We want to find the pressure at which HfAl2SnO6 (P4/mmm) has a lattice parameter c of 7.4723 Å, within 0.0040 Å. The runs are done with PBE in VASP 6.6.1. Keep in mind that calculations are available only at 0, 2, 4 and 6 GPa, so the answer has to be one of these settings.

Starting at 4 GPa, we find 7.4452 Å. So far the result is too low. Recall that pressure usually shortens the lattice parameters. Following that, we try 2 GPa next and obtain 7.4723 Å. That is within the tolerance, which ends the search after two runs.